For Ga3InSe3S (P3m1), the strain along [1-100] under uniaxial stress giving a volume per atom of 25.308 Å³ (within 0.030 Å³) is determined by a series of PBE+D3(BJ) runs in the unnamed plane-wave code. No settings other than 0, +1.5, +3 and +4.5 % were considered in the runs.

A first run at 0 % gives 24.777 Å³.
The result is too low, and stretching a crystal usually gives it more volume. The next setting is therefore +3 %, for which 25.140 Å³ is obtained.
Linear estimation from the last two results gives about +4.4 %. At +4.5 %, the nearest setting available, 25.313 Å³ is obtained.
With this, the tolerance is satisfied. In total, three runs were made.